We search 14 crystals of space group P3m1 that contain molybdenum for a c-axis Drude plasma energy of 4.42 eV, within 0.20 eV, calculating one candidate after another with PBEsol in GPAW. For each candidate, the volume per atom is already known from earlier calculations, as listed here.

```
candidate  volume per atom (Å³)
TaMoCS                   12.596
HfMoC                    13.841
TaMoCO                   10.705
TaNbMo                   16.722
NbMoSiC                  12.931
WMoSiC                   12.358
HfMoN                    13.477
TaMoAsC                  13.357
TaMoCN                   10.503
HfMoSi                   17.387
HfMoCO                   11.195
AgIrRuMo                 14.741
TaWMo                    16.119
TiTaMo                   16.309
```

Among crystals of space group P3m1 that contain molybdenum, a larger volume per atom has mostly gone with a higher c-axis Drude plasma energy in earlier results. That guides which candidate we try.

1. For TaMoCO, the first candidate, the c-axis Drude plasma energy is 2.62 eV.
2. Too low. We move to a larger volume per atom and take NbMoSiC, with 12.931 Å³, which gives 3.75 eV.
3. Fit a straight line to the last two results and the target falls at a volume per atom of roughly 14.251 Å³. We take HfMoC, with 13.841 Å³, and get 2.23 eV.
4. The result for HfMoC moved away from the target, against the rule of thumb, so volume per atom is not all that counts. We continue. Since that is too low, we choose TiTaMo, with a larger volume per atom of 16.309 Å³, and obtain 5.94 eV.
5. The linear estimate from the last two results is a volume per atom of about 15.298 Å³. Of those left, AgIrRuMo is nearest at 14.741 Å³: 4.38 eV.

This is the crystal we were after, found after five runs.